Which of 12 crystals of space group P6_3/mmc has a mean nearest-neighbour distance of 2.566 Å, within 0.040 Å? Calculations with SevenNet-l3i5 in SevenNet are run for one candidate at a time.

The mean atomic mass is already known for every candidate. The table below lists it.

| candidate | mean atomic mass (u) |
|---|---|
| BaTiTe3 | 113.60 |
| CaAgAs | 74.29 |
| AlBiO3 | 56.79 |
| BaVS3 | 56.89 |
| KMnI3 | 94.95 |
| GeO2 | 34.88 |
| LuGaO3 | 58.54 |
| NiPtGe | 108.80 |
| TlCuO2 | 74.98 |
| Cd5Cu2 | 98.45 |
| Cr3Pt | 87.77 |
| AlAu2 | 140.31 |

For crystals of space group P6_3/mmc, those with a higher mean atomic mass have mostly shown a larger mean nearest-neighbour distance in earlier results. The choice of the next candidate follows this pattern.

The search starts with KMnI3, which gives 3.129 Å.

The target lies below this value. The next crystal should have a lower mean atomic mass, and BaVS3, at 56.89 u, is chosen. Its result is 2.579 Å.

It meets the target of 2.566 Å within the tolerance. The search ends after two runs.